Pressure and the density of TaNb2VN4 (R3m)

The target was a density of 9.47 g/cm³, within 0.01 g/cm³, for TaNb2VN4 (R3m), to be reached by choosing the pressure. The calculations were done with PET-OMat-S in UPET. The settings open to the runs were limited to 0, 1.5, 3 and 4.5 GPa.

A first run was made at 0 GPa, giving 9.31 g/cm³. The last value was too low. The next setting, 3 GPa, was taken from the side indicated by the fact that pressure raises the density, and the run gave 9.42 g/cm³. From the last two runs, a linear estimate placed the target near 4.4 GPa. The closest setting that could be used was 4.5 GPa, where the value was 9.47 g/cm³. That value was close enough to 9.47 g/cm³, and the search stopped there, having taken three runs.